The question addressed here is at which biaxial strain in the (0001) plane the density of Pb2Bi2Se5 (P-3m1) comes to 7.66 g/cm³ within 0.01 g/cm³. Calculations with rev-vdW-DF2 in Quantum ESPRESSO 7.5 provide the answer. Runs can be carried out at -2, -1, 0, +1 and +2 %, and at no other setting.

Starting at 0 %, the calculation returns 7.79 g/cm³.

The value obtained so far is too high. Since stretching a crystal usually lowers its density, the next run uses +1 %, which gives 7.72 g/cm³.

By a linear estimate through the last two points, the target lies at about +1.9 %. The next run therefore uses +2 % and gives 7.65 g/cm³.

With the result inside the tolerance, the search is complete after three runs.